Searching crystals of space group Fm-3m that contain chlorine for a target maximum zone-centre phonon frequency without LO shift

The question is which of 14 crystals of space group Fm-3m that contain chlorine has a maximum zone-centre phonon frequency without LO shift of 335 cm⁻¹, within 3 cm⁻¹. I calculated candidates one at a time using PBEsol in VASP 6.6.1. I collected the volume per atom of the candidates from earlier calculations in this table:

| candidate | volume per atom (Å³) |
|---|---|
| Cs2NaAlCl6 | 26.56 |
| Na6Te2ClO8F | 17.29 |
| Cs2WCl6 | 28.89 |
| Rb2InAgCl6 | 27.35 |
| Rb2WCl6 | 26.49 |
| Tl2PtCl6 | 25.24 |
| Li2TlBiCl6 | 35.05 |
| Cs2KYCl6 | 34.05 |
| Rb2AgSbCl6 | 28.98 |
| Cs2LiLaCl6 | 29.64 |
| Cs2NaSbCl6 | 30.65 |
| K2AgSbCl6 | 28.71 |
| Cs2ZrCl6 | 30.83 |
| K2WCl6 | 25.21 |

Earlier results for crystals of space group Fm-3m that contain chlorine show that those with a larger volume per atom mostly have a lower maximum zone-centre phonon frequency without LO shift. I used this to guide the choice.

The search starts at Rb2InAgCl6, whose maximum zone-centre phonon frequency without LO shift is 287 cm⁻¹. Below the target, so I went to a smaller volume per atom. Tl2PtCl6 (25.24 Å³) gives 347 cm⁻¹. To bring the value down I chose Rb2WCl6, with a larger volume per atom (26.49 Å³). It gives 349 cm⁻¹. For Rb2WCl6 the value went the wrong way despite its volume per atom. The rule of thumb does not hold every time, and I carried on. Since the result is above the target, I picked Cs2NaAlCl6, with a larger volume per atom of 26.56 Å³. Its result is 337 cm⁻¹. This crystal fits the target within the tolerance, and I stopped the search after four runs.